# Matching a desired mean nearest-neighbour distance within a set of crystals of space group Ama2

We wish to identify which of 11 crystals of space group Ama2 comes within 0.010 Å of a mean nearest-neighbour distance of 2.577 Å. Each candidate is calculated separately in CP2K 2026.2 with PBE.

Before we begin, we collect the known values of mean atomic mass for all candidates in a table.

| candidate | mean atomic mass (u) |
|---|---|
| GaInCu2Se4 | 78.4 |
| SnPb2S4 | 94.5 |
| Ta2NbSb | 144.1 |
| TaNb2Sb | 122.1 |
| Ca2SnS4 | 46.7 |
| Sr2SnS4 | 60.3 |
| WMo | 139.9 |
| In2CdTe2Se2 | 107.9 |
| TaW3 | 183.1 |
| Ba2SnS4 | 74.5 |
| NbVN2 | 43.0 |

To choose among the candidates, we can draw on earlier results for crystals of space group Ama2. In these, crystals with a higher mean atomic mass mostly have a larger mean nearest-neighbour distance.

1. To begin with, we calculate GaInCu2Se4 and find a mean nearest-neighbour distance of 2.459 Å.
2. The result lies below the target. We therefore turn to In2CdTe2Se2, which has a higher mean atomic mass of 107.9 u, and obtain 2.714 Å.
3. From a straight line through the last two results we estimate a mean atomic mass of about 92.1 u. The best match among the remaining crystals is SnPb2S4 (94.5 u), for which we find 2.582 Å.

This is the crystal we were looking for, and the search ends here after three runs.